Calculations with PET-MAD-S 1.6 in UPET 0.3.1 are used, one candidate at a time, to find which of 11 crystals that contain nitrogen reaches a transverse speed of sound of 1.945 km/s, allowing 0.100 km/s. The following table gives, for each candidate, the volume per atom obtained in earlier calculations.

| candidate | structure | volume per atom (Å³) |
|---|---|---|
| InTlPN | R3m | 21.1 |
| Zr3WMo2N6 | P3m1 | 11.2 |
| TiVCN | P4/mmm | 9.3 |
| Nb2VCN2 | I4/mmm | 10.5 |
| ZrHf4N5 | R-3m | 11.7 |
| Sc2AlN3 | Immm | 10.3 |
| In4Sb3N | P-4m2 | 28.9 |
| ZrHfCN | Pm | 12.4 |
| Si2Ge3SnN8 | Pm | 12.3 |
| Nb6SiC2N3 | Amm2 | 12.1 |
| ZrHf3N4 | Pm-3m | 11.8 |

Earlier results for crystals that contain nitrogen show that those with a larger volume per atom mostly have a lower transverse speed of sound, and this guides the choice of candidates.

The calculation for ZrHf3N4, the first candidate, yields a transverse speed of sound of 3.273 km/s. As the result is too high, the search moves to a larger volume per atom and takes InTlPN (21.1 Å³), which comes out at 2.082 km/s. That is too high, so a crystal with a larger volume per atom is chosen next: In4Sb3N, whose volume per atom is 28.9 Å³. It gives 1.896 km/s. The search ends with In4Sb3N, whose result of 1.896 km/s is within the tolerance. It took three runs.